**The strain along [010] under uniaxial stress that gives BiSbSe3 (Pnma) a chosen volume per atom**

Calculations with LDA, run in CP2K 2026.2, were used to find the strain along [010] under uniaxial stress that brings the volume per atom of BiSbSe3 (Pnma) to 26.518 Å³, allowing a deviation of 0.010 Å³. For this question the available runs cover -3, -2, -1 and 0 % only.

Starting at 0 %, the calculation gives 26.620 Å³. So far the result is too high. It is known that stretching a crystal usually gives it more volume, so −2 % is the natural next step, and it gives 26.431 Å³.

Taking a straight line through the previous two runs, the target falls at about −1.1 %, and the closest setting that can be used, −1 %, produces 26.521 Å³. The result lies within the allowed deviation from the target, so the search ends after three runs.

The following table gathers all of these runs in the order in which they were carried out.

```
strain (%)  volume per atom (Å³)
0                         26.620
−2                        26.431
−1                        26.521
```